We look for the strain along [1-100] under uniaxial stress at which Pt2Si3 (P6_3/mmc) has a volume per atom of 16.23 Å³. A deviation of up to 0.01 Å³ is accepted. Each run is a PBE calculation with CP2K. Only the settings -1, 0, +1 and +2 % are available for runs.

Run 1 is at 0 % and gives 16.26 Å³.

The search stands at a value that is too high. It is known that stretching a crystal usually gives it more volume. Following that, the next setting is -1 %. It gives 16.23 Å³.

That is within the tolerance of the target. The search ends here.